# Finding the pressure that gives Mg2Zn3O5 (R3m) a chosen volume per atom

For Mg2Zn3O5 (R3m), the volume per atom should reach 11.599 Å³, within 0.020 Å³. The task is to find the pressure at which this happens. Each run is a rigid-ion Morse calculation in LAMMPS. The calculations can only be done at 0, 1.5, 3 and 4.5 GPa.

I started at 0 GPa. This gives 11.834 Å³. So far the result is too high. Since pressure lowers the volume per atom, the next setting should be 3 GPa. The run with 3 GPa gives 11.593 Å³. The target of 11.599 Å³ is met within the tolerance. The search took two runs. An interpolation between the runs gives about 2.93 GPa for exactly 11.599 Å³.